At which biaxial strain in its plane does the band gap of AlGa2In3Se6 (single layer) reach 1.263 eV, within 0.040 eV? Calculations with rVV10 in the unnamed code can answer this. Runs were possible at a fixed set of settings only. These were 0, +1.2, +2.4 and +4.8 %.

A first calculation at 0 % gives 1.389 eV.

The first run sat at one end of the range of settings, and its value was too high. That leaves only settings on one side. The next run uses +1.2 %. It gives 1.187 eV. The best the search can offer is +1.2 %, with 1.187 eV. It is not within the tolerance. The target of 1.263 eV lies between the results for the neighbouring settings 0 % and +1.2 %. On a straight line between those results, it would be reached at about +0.7 %.